The aim is to find, among 13 films with (0001) faces, a crystal with a surface energy of 0.32 J/m², accepted within 0.08 J/m². Each candidate is calculated separately with PET-OMAD-S, using UPET 0.3.1. Earlier calculations provide the mean nearest-neighbour distance for every candidate, as shown in the following table.

| candidate | crystal structure | film | mean nearest-neighbour distance (Å) |
|---|---|---|---|
| Rh3W(0001) | P6_3/mmc | 4.4 Å | 2.50 |
| Mg3P2(0001) | P-3m1 | 13.0 Å | 2.56 |
| Fe(0001) | hcp | 5.7 Å | 2.33 |
| HfPd3(0001) | P6_3/mmc | 11.6 Å | 2.71 |
| MgTiO3(0001) | R-3 | 18.5 Å | 1.89 |
| Ga2Se3(0001) | R-3c | 8.8 Å | 2.55 |
| WSn2(0001) | P6_222 | 7.5 Å | 2.81 |
| Sb(0001) | R-3m | 18.4 Å | 2.91 |
| Al3Cu2(0001) | P-3m1 | 5.1 Å | 2.51 |
| CaMg2Sb2(0001) | P-3m1 | 22.4 Å | 2.89 |
| SiO2(0001) | P3_121 | 10.9 Å | 1.60 |
| In3Ni2(0001) | P-3m1 | 16.1 Å | 2.61 |
| GaInO3(0001) | R-3 | 9.4 Å | 1.99 |

In earlier results for films with (0001) faces, the surface energy mostly falls as the mean nearest-neighbour distance rises, so that a larger mean nearest-neighbour distance goes with a lower surface energy. The candidates are chosen accordingly.

The first candidate is Rh3W(0001), with a calculated surface energy of 2.27 J/m². The result is above the target. The search therefore moves to a crystal with a larger mean nearest-neighbour distance, Sb(0001) (2.91 Å), which gives 0.28 J/m². The search is complete after two runs, because this crystal matches the target within the tolerance.